The question here is at which pressure the mean nearest-neighbour distance of Nb2Ag2Se3O3 (R3) reaches 2.246 Å, within 0.002 Å. We answer it with PBE calculations in the unnamed plane-wave code. Calculations are possible at 0, 4, 8 and 16 GPa, and at no other settings.

We start at 0 GPa and get 2.250 Å. Running 8 GPa next gives 2.231 Å. This setting was chosen because the value was too high and pressure usually brings the atoms closer together. Since the runs at 0 GPa and 8 GPa bracket the target, the next run is at 4 GPa, in between. The result is 2.246 Å. That is close enough to 2.246 Å, and the search ends after three runs.